## Search over biaxial strain in the (001) plane for a target band gap of AlGa2As3 (Imm2)

The aim was to find the biaxial strain in the (001) plane at which the band gap of AlGa2As3 (Imm2) reached 0.80 eV, within 0.02 eV. This was answered with PBEsol+D3(BJ) calculations in GPAW. Runs were possible only at the following settings: -2, -1, 0, +1 and +2 %.

The run at 0 % came first and gave 1.06 eV. The value was too high. With only one run, the direction was unknown, so a second run followed at +1 %, giving 0.93 eV. From the last two runs, a linear estimate pointed to about +2.0 %. At +2 %, the nearest setting available, the result was 0.79 eV. This was close enough to 0.80 eV, and the search was closed after three runs.